The task is to find the biaxial strain in the (110) plane at which the volume per atom of TiRu (CsCl type) reaches 14.117 Å³, within 0.030 Å³. We answer this with PBEsol calculations in VASP 6.6.1. Calculations are limited to this set: -1.6, -0.8, 0, +0.8 and +1.6 %.

Starting at -0.8 %, we obtain 13.977 Å³. A value that is too low has to be corrected, and because stretching a crystal usually gives it more volume, the correction means going to +0.8 %. That run gives 14.231 Å³. Drawing a straight line through the last two results, the target lies near +0.08 %. The nearest available setting, 0 %, gives 14.107 Å³. That falls within the tolerance, so the search is finished.